Problem: find the biaxial strain in the (0001) plane for which the mean nearest-neighbour distance of TaGe2Sb (R3m) equals 2.6825 Å within a tolerance of 0.0020 Å. Calculations use PBE in CP2K. Consider only 0, +1, +2 and +3 %, since runs at any other setting are not possible here.

We begin at 0 % and obtain 2.6788 Å. The value so far is too low. Since stretching a crystal usually moves its atoms apart, the next setting is +1 %. It gives 2.6869 Å. Result. Between 0 % and +1 % there is no further setting, and the target 2.6825 Å lies between their results. Neither is within the tolerance. The best available choice is 0 %, which gives 2.6788 Å. Interpolating linearly, the target corresponds to about +0.5 %.